Candidate search for a specified surface energy among films that contain chromium

Calculations with MACE-MPA-0 in MACE 0.3.16 were run on one candidate at a time to find which of 10 films that contain chromium had a surface energy of 1.7 J/m², within 0.1 J/m².

Earlier calculations had already given mean nearest-neighbour distance for every candidate. These values are listed below.

| candidate | crystal structure | film | mean nearest-neighbour distance (Å) |
|---|---|---|---|
| TiCrN2(110) | P4/mmm | 8.3 Å | 2.01 |
| MnCrTe2(11-20) | R3m | 4.4 Å | 2.71 |
| ZrTiCrN3(010) | Imm2 | 4.4 Å | 2.08 |
| Hf2CrN3(10-10) | P-3m1 | 11.0 Å | 2.06 |
| KCrS2(11-20) | R-3m | 7.2 Å | 2.52 |
| Nb2MnCrP2(100) | Pmn2_1 | 5.3 Å | 2.42 |
| CrC(11-20) | WC type | 4.0 Å | 1.94 |
| Cr2SbAs(11-20) | P-6m2 | 3.8 Å | 2.51 |
| Ti2CrN3(10-10) | P-3m1 | 10.3 Å | 1.98 |
| ZnCrFeCo(110) | F-43m | 6.1 Å | 2.45 |

In earlier results for films that contain chromium, a lower surface energy was mostly found where the mean nearest-neighbour distance was larger. This trend guided the search. KCrS2(11-20) was calculated first and gave 0.5 J/m². Since the last result fell short of the target, ZrTiCrN3(010) was tried next, as its mean nearest-neighbour distance of 2.08 Å was smaller. It gave 1.3 J/m². To bring the value up toward the target, CrC(11-20) was taken next for its smaller mean nearest-neighbour distance of 1.94 Å. The result was 3.1 J/m². The last two results, joined by a straight line, suggested a mean nearest-neighbour distance of about 2.05 Å. The next run was therefore for Hf2CrN3(10-10), at 2.06 Å, and gave 2.3 J/m². Outcome of the search: no match. Following the results and the rule used to choose candidates, the mean nearest-neighbour distance of the wanted crystal was expected to lie between 2.06 Å and 2.08 Å. No untried candidate was in that window. The closest value, 1.3 J/m², came from ZrTiCrN3(010).